**The pressure at which Li (diamond) attains a prescribed shortest interatomic distance**

The question is at which pressure the shortest interatomic distance of Li (diamond) reaches 2.537 Å, within 0.010 Å. It is answered by calculations with PBE in the unnamed code. At settings other than 0, 0.3, 0.7, 1.5, 3, 7.5 and 10 GPa, no runs could be done.

The calculation at 0 GPa serves as a starting point and gives 2.560 Å.

The current result is too high, and pressure usually brings the atoms closer together. This fixes the side on which the next setting is chosen. At 1.5 GPa the calculation gives 2.386 Å.

A linear estimate from the last two results places the target near 0.20 GPa. The run is made at 0.3 GPa, the closest available setting, and yields 2.509 Å.

The settings 0 GPa and 0.3 GPa are adjacent, and the target of 2.537 Å lies between their results, but neither result falls within the tolerance. The closer of the two is 0 GPa, with 2.560 Å. Linear interpolation between them reaches the target at about 0.14 GPa.